Which of the crystals of two elements has the wanted density

Using LDA in GPAW, we calculate the density of candidates from a set of 8 crystals of two elements, one at a time, until one lies within 0.2 g/cm³ of 6.3 g/cm³. The following table gives the known mean atomic mass for each candidate.

```
candidate   structure  mean atomic mass (u)
Ga4C            P-43m                 58.18
Al3Ni           P-6m2                 34.91
GeO2            Fd-3m                 34.88
VSe2         P6_3/mmc                 69.63
MgS         rock salt                 28.18
Ni3Au      Cu3Au type                 93.26
Fe3Ge      Cu3Au type                 60.04
MnSi2          I4/mmm                 37.04
```

We can use a trend from earlier results here. For crystals of two elements, those with a higher mean atomic mass mostly also have a higher density. For Al3Ni, the first crystal we try, the result is 4.2 g/cm³. The value is below the target, so we go to a higher mean atomic mass. MnSi2, with 37.04 u, gives 5.4 g/cm³. Since the result is too low, the next candidate should have a higher mean atomic mass. We take Ga4C (58.18 u) and get 6.2 g/cm³. This is the crystal we were looking for, so the search stops here.